Using PET-OMat-S in UPET 0.3.1, runs on BeSe (zinc blende) are made at several values of pressure until the lattice parameter a comes to 4.973 Å, within 0.010 Å. It should be recorded that runs were possible at 0, 3, 6 and 12 GPa and at no other settings.

The first run, at 6 GPa, gave 5.060 Å. Since the value so far is too high and pressure usually shortens the lattice parameters, the search continued with 12 GPa. This run gave 4.967 Å. The target is thus met within the tolerance, and the search concludes.